### A crystal with a set electronic permittivity among crystals of three elements

Search over 12 crystals of three elements. Target electronic permittivity: 5.44 within 0.30. Each candidate is a separate PBEsol calculation in the unnamed plane-wave code.

The following table gives the minimum direct gap of each candidate. All values come from earlier calculations.

```
candidate        minimum direct gap (eV)
Mg2TeSe (I-42d)                     2.25
AlInP2 (R3m)                        1.54
Sr3Ta2O8 (R-3m)                     4.16
Hf3GeO8 (Immm)                      2.25
CaGeO3 (R-3)                        4.31
BeTeO4 (I-4)                        3.03
ScCuS2 (I-42d)                      1.32
NbGaO4 (C2/m)                       3.84
Cs5RbI6 (P-3m1)                     3.88
ScAlO3 (Cm)                         3.19
RbInS2 (I4/mcm)                     2.15
Sc4GaN5 (I4/m)                      1.33
```

Earlier results for crystals of three elements show a trend. Those with a larger minimum direct gap mostly have a lower electronic permittivity. This guides the choice of the next candidate.

Candidate 1 is Sr3Ta2O8. The calculated electronic permittivity is 3.62. Too low. So the next pick has a smaller minimum direct gap. ScAlO3, with 3.19 eV, gives 4.06. The value is too low, so the search moves to a smaller minimum direct gap. Mg2TeSe has 2.25 eV, and its result is 5.27. This crystal fits. The search is complete after three runs.